# Searching crystals that contain zirconium for a chosen minimum direct gap

The question is which of 11 crystals that contain zirconium has a minimum direct gap of 0.7 eV, within 0.1 eV. We calculate the minimum direct gap with optB86b-vdW in VASP 6.6.1, one candidate at a time. We took the structures as relaxed with PBE+D3(BJ) and then ran the calculations on them. For each candidate the mean atomic mass is already available, as listed below.

```
candidate	mean atomic mass (u)
Zr2HfTiS8 (Amm2)	55.4
ZrHfS4 (C2/m)	66.3
Zr2Se3S (Cm)	75.2
ZrSnSeS3 (P3m1)	64.2
Zr2SeS3 (Cm)	59.6
ZrHfSe2S2 (C2/m)	82.0
ZrS2 (CdI2 type)	51.8
Zr2HfS6 (C2/m)	61.5
ZrSeS (C2/m)	67.4
ZrHf2S6 (R-3)	71.2
ZrHf3Se2S6 (Pm)	81.4
```

So for crystals that contain zirconium, the earlier results suggest a rule: when the mean atomic mass is higher, the minimum direct gap is mostly smaller. We use that to pick candidates. First we calculate Zr2HfS6. The result is 0.9 eV. The value is above the target, so we move to ZrHfS4, with its higher mean atomic mass of 66.3 u. It gives 0.7 eV. This is close enough to the target of 0.7 eV, so the search can stop with this crystal.